The question here is which thickness of a film with (311) faces sets the work function of InPt3 (Cu3Au type) to 4.810 eV, within 0.006 eV, and we answer it with r2SCAN calculations in GPAW 26.7.0. Only the settings 3.6, 4.8, 6 and 7.2 Å are open to calculation.

A first calculation at 6 Å gives 4.898 eV. This lies above the target, and a single run does not show which way to go, so we make a second run at 7.2 Å, which gives 4.922 eV. This moves away from the target, so the next run lies on the other side, at 3.6 Å. It gives 4.808 eV. The result meets the target within the tolerance, and the search stops after three runs.